### Ba2SiO4 (Pnma): setting the density by adjusting the biaxial strain in the (010) plane

To find the biaxial strain in the (010) plane at which Ba2SiO4 (Pnma) has a density of 5.37 g/cm³ (within 0.01 g/cm³), I did a series of rigid-ion Morse runs with LAMMPS. Bear in mind that the only settings available for runs are -1.5, -0.75, 0, +0.75 and +1.5 %.

I started at -0.75 %, which gave 5.32 g/cm³.

So far the value had come out too low. As stretching a crystal usually lowers its density, the sensible next step was -1.5 %, and that run gave 5.37 g/cm³.

That falls within the tolerance, so no further runs were needed.